The task: among 8 crystals that contain arsenic, find one whose density of states near the Fermi level is 0.191 states/eV per atom, within 0.020 states/eV per atom. We run r2SCAN+D3(BJ)-ATM in the unnamed plane-wave code for one crystal at a time.

We already know the mean nearest-neighbour distance of each candidate from earlier calculations:

| candidate | structure | mean nearest-neighbour distance (Å) |
|---|---|---|
| NbSiAs | P4/nmm | 2.6026 |
| Ga3InAsN3 | Amm2 | 2.0252 |
| CdSnAsP | R3m | 2.5251 |
| Nb2AsP | Imm2 | 2.5545 |
| ThAs | CsCl type | 3.1485 |
| Sc5As4Se | I4/m | 2.6911 |
| ZrPd7As2 | I4/mmm | 2.5829 |
| TaWMo2As4 | Pmm2 | 2.5508 |

We can lean on earlier results for crystals that contain arsenic. In those, crystals with a larger mean nearest-neighbour distance mostly had a higher density of states near the Fermi level. The choice follows this trend.

We start with CdSnAsP. The result is 0.053 states/eV per atom.

That is too low. So next we pick a crystal with a larger mean nearest-neighbour distance: NbSiAs, at 2.6026 Å. It gives 0.184 states/eV per atom.

This is the crystal we were looking for.